At which pressure does the mean nearest-neighbour distance of LaCeRu4 (F-43m) reach 2.753 Å, to within 0.004 Å? Calculations with PBEsol in GPAW 26.7.0 answer this. Runs are possible only at 0, 4, 8, 12 and 16 GPa.

The first run, at 0 GPa, gives 2.811 Å.
So far the result is too high. It is known that pressure usually brings the atoms closer together. The search therefore moves to 4 GPa, which gives 2.790 Å.
A straight line through the two latest points meets the target at roughly 11.0 GPa. Next is 12 GPa, the nearest available, giving 2.755 Å.
This is close enough, and the search ends.